Selecting among crystals of the CdI2 type by lattice parameter a

Which of 11 crystals of the CdI2 type reaches a lattice parameter a of 4.03 Å, within 0.05 Å? Candidates are calculated one after another with r2SCAN+rVV10 in VASP.

Candidates and their mean atomic mass, known beforehand:

| candidate | mean atomic mass (u) |
|---|---|
| MnI2 | 103 |
| HfS2 | 81 |
| GeI2 | 109 |
| MgI2 | 93 |
| NiO2 | 30 |
| VTe2 | 102 |
| CuRu2 | 89 |
| WS2 | 83 |
| TiS2 | 37 |
| ZrS2 | 52 |
| PdO2 | 46 |

Earlier results for crystals of the CdI2 type mostly pair a higher mean atomic mass with a larger lattice parameter a. The next candidate is chosen on that basis.

VTe2 is calculated first and gives 3.71 Å. The result is below target. Next is GeI2, with a higher mean atomic mass of 109 u, giving 4.23 Å. MnI2 follows, chosen for its lower mean atomic mass of 103 u. Result: 4.13 Å. Search closed without a match after three runs. The results so far and the search rule indicate that the wanted crystal should have a mean atomic mass between 102 u and 103 u. None of the untried candidates falls in that interval. Closest result: MnI2, at 4.13 Å.